This entry records the search for a crystal, among 14 crystals of four elements, with an effective electron mass of 0.109 mₑ, within 0.010 mₑ. The effective electron mass is calculated with HSE06 in VASP, one candidate at a time.

The following table lists the minimum direct gap of the candidates, taken from previous calculations.

\begin{tabular}{lrr}
\hline
candidate & structure & minimum direct gap (eV) \\
\hline
Zr2HfSiC4 & P3m1 & 1.7 \\
Mg2GaAuS4 & I-42m & 2.6 \\
GaCd2AgS4 & I-42m & 2.1 \\
ScTaPb2O6 & Fm-3m & 3.7 \\
ZnSiSbAs & I2\_12\_12\_1 & 1.1 \\
Ba4BiPSe & I4mm & 0.8 \\
InCuSi2O6 & R3 & 2.5 \\
ZnHgSeS & P3m1 & 1.2 \\
Mg2GaAgS4 & I-42m & 3.4 \\
Al2Ga4As3P3 & P3m1 & 1.8 \\
SrGaSiH & P3m1 & 1.8 \\
Ga2Cu2TeS3 & C2 & 1.8 \\
SiGeSn2O8 & I-4m2 & 3.7 \\
SiSnPb2O8 & Immm & 1.7 \\
\hline
\end{tabular}

The search is guided by earlier results for crystals of four elements: in these, a larger minimum direct gap is mostly accompanied by a larger effective electron mass.

Calculated first, Al2Ga4As3P3 gives an effective electron mass of 0.198 mₑ. That is too high, so the next candidate has a smaller minimum direct gap: ZnSiSbAs, at 1.1 eV. It gives 0.113 mₑ. With this result inside the tolerance, the crystal sought has been found after two runs.